### Finding the biaxial strain in the (0001) plane that gives TiSi2C3 (P3m1) a chosen band gap

The target is a band gap of 1.02 eV for TiSi2C3 (P3m1), within 0.01 eV, and the variable to adjust is the biaxial strain in the (0001) plane. Each run was a calculation with LDA in VASP. In practice, runs were possible at the following settings and no others: -2.25, -1.5, -0.75 and 0 %.

Starting at 0 % gives a value of 1.11 eV.

The first run used the setting at one end of the available range, and the value it gave was too high. This meant that only the settings on one side of it were left to try, so the next run used −1.5 %, which gave 1.02 eV. This is close enough to 1.02 eV to meet the tolerance, and so the search ended.